The task: among 14 crystals of three elements, find a crystal with an elastic constant C11 of 349.07 GPa, within 10.00 GPa. VASP 6.6.1 with LDA calculates one candidate after another.

The following table collects the mean nearest-neighbour distance of the candidates, as earlier calculations give it.

| candidate | mean nearest-neighbour distance (Å) |
|---|---|
| ScAlO3 (R3c) | 1.898 |
| LiPd2Sn (Heusler) | 2.684 |
| Al3InSb4 (P-4m2) | 2.674 |
| Cd4Te3Se (P-43m) | 2.691 |
| BaZrO3 (cubic perovskite) | 2.253 |
| Si3SnC4 (P-43m) | 1.929 |
| TiPtGe (half-Heusler) | 2.547 |
| NaSbF4 (R-3m) | 2.249 |
| SnSiO4 (I4_1md) | 1.803 |
| Zn4SeO7 (F-43m) | 1.847 |
| YAl3N4 (Pm-3m) | 2.162 |
| YAlO3 (R-3) | 1.951 |
| ZnHg3Te4 (P-4m2) | 2.728 |
| SrClF (P4/nmm) | 2.628 |

Earlier results for crystals of three elements show that those with a larger mean nearest-neighbour distance mostly have a lower elastic constant C11, and this guides the choice of the next candidate.

The first candidate, SnSiO4, gives 449.55 GPa.

Too high, so we pick a crystal with a larger mean nearest-neighbour distance, namely YAl3N4 at 2.162 Å. It yields 409.85 GPa.

A straight line through the last two results puts the target at a mean nearest-neighbour distance of about 2.712 Å. Among the crystals left, ZnHg3Te4 comes nearest with 2.728 Å, and it gives 75.18 GPa.

A linear estimate from the last two results points to a mean nearest-neighbour distance near 2.265 Å. The closest remaining candidate is BaZrO3 (2.253 Å), which yields 348.64 GPa.

So the search ends here, with the crystal it looks for.